The task is to find the strain along [111] under uniaxial stress that brings the density of GaAs (zinc blende) to 5.194 g/cm³, within 0.006 g/cm³. Each run is a calculation with PET-OMat-S+D3(BJ) in UPET 0.3.1. The choice of setting is limited. A run can be made at 0, +1.2, +2.4 and +3.6 % only.

The search starts at 0 %, which gives 5.229 g/cm³.

The current value is too high. We recall that stretching a crystal usually lowers its density. This points to +2.4 % as the next setting, and the calculation gives 5.151 g/cm³.

The last two runs define a straight line. It meets the target at roughly +1.1 %. The closest setting available is +1.2 %, with a result of 5.190 g/cm³.

That value falls within the tolerance, and the search stops here.

For reference, the runs are listed below in the order in which they were made.

| strain (%) | density (g/cm³) |
|---|---|
| 0 | 5.229 |
| 2.4 | 5.151 |
| 1.2 | 5.190 |